Among 13 crystals that contain titanium, one with a Debye temperature of 691.1 K within 20.0 K is sought. Candidates are calculated one after the other with MACE-MPA-0 using MACE. The volume per atom of each candidate is known from earlier calculations and is listed in the following table.

| candidate | structure | volume per atom (Å³) |
|---|---|---|
| HfTiNb2Si4 | R3m | 17.1 |
| Mg2TiB6 | C2/m | 9.1 |
| Ti4Si3Ge | Fmmm | 14.9 |
| HfTi2CN2 | P3m1 | 10.6 |
| YTiSO2 | P4/mmm | 14.6 |
| Ti3Ta2CuRu4 | P4mm | 15.0 |
| Ti5GeSnC5 | Cm | 11.8 |
| Ti12Al3InN4 | Im-3m | 14.3 |
| Ti4NbN5 | I4/mmm | 9.8 |
| TiNiGe | P4/nmm | 14.2 |
| TiAl3N4 | Pm | 11.0 |
| TiNbPb2O6 | Pmm2 | 13.7 |
| TiAl3Ru4 | Im-3m | 13.9 |

The choice of candidates draws on earlier results for crystals that contain titanium, which indicate that a larger volume per atom mostly goes together with a lower Debye temperature.

As the first candidate, Ti12Al3InN4 is calculated, yielding a Debye temperature of 568.4 K. This value is too low, so a crystal with a smaller volume per atom is considered next: TiAl3Ru4, whose volume per atom is 13.9 Å³. It gives 520.9 K. The result for TiAl3Ru4 moved away from the target, contrary to the rule of thumb, which shows that the volume per atom is not the only factor. To raise the result, a candidate with a smaller volume per atom is selected, namely Ti5GeSnC5 (11.8 Å³). It yields 562.5 K. The result is below the target, which points to a crystal with a smaller volume per atom. For HfTi2CN2, with a volume per atom of 10.6 Å³, the value obtained is 692.5 K. With this result, the crystal sought has been found, the target of 691.1 K having been met after four runs.